For SnC (wurtzite), the aim is to find the thickness of a hydrogen-capped film with (10-10) faces at which the band gap comes to 2.493 eV, within 0.040 eV, using PW91 calculations in SIESTA. Relaxed structures were taken from a prior step with PBEsol. Within this work, runs are possible at 6.1, 9.2, 12.3 and 15.4 Å and at no other settings.

First, 9.2 Å is tried, giving 2.144 eV. Since the value is too low and one run alone cannot show the direction, a second run follows at 15.4 Å, giving 1.733 eV. Since the last step moved away from the target, the search turns to 6.1 Å on the other side, giving 2.494 eV. The tolerance is satisfied at this point, which concludes the search.